# Finding a crystal with a chosen density among crystals that contain oxygen

Here we have 10 crystals that contain oxygen, and we look for one with a density of 2.99 g/cm³, within 0.10 g/cm³. The density is calculated for one candidate at a time with MACE-MPA-0 in MACE 0.3.16.

Before we start, the table shows the known mean atomic mass of every candidate.

| candidate | mean atomic mass (u) |
|---|---|
| MgH2SeO5 (C2/c) | 20.59 |
| Sr2TiSnO6 (Pmm2) | 43.78 |
| SrCaRu2O6 (Fm-3m) | 42.58 |
| Y2Ta2O9 (C2/m) | 52.59 |
| Cu2H3ClO3 (R-3m) | 23.73 |
| Y2ScTiO6 (I4/m) | 36.66 |
| ZrCdO3 (R3c) | 50.33 |
| LuTaO4 (I-4m2) | 69.99 |
| TaNbAl2O8 (I-4m2) | 37.98 |
| Sr3HfGeO7 (I4mm) | 52.16 |

To choose well, we use what earlier results show for crystals that contain oxygen, namely that a higher mean atomic mass mostly comes with a higher density.

For Sr2TiSnO6, the first one we try, the density is 5.54 g/cm³. We are above the target, which points to a lower mean atomic mass. The next candidate is Cu2H3ClO3, with a mean atomic mass of 23.73 u, and it gives 3.56 g/cm³. That is too high, so next we try a crystal with a lower mean atomic mass: MgH2SeO5, whose mean atomic mass is 20.59 u. It gives 3.03 g/cm³. So this is the crystal we were looking for, and the search stops here after three runs.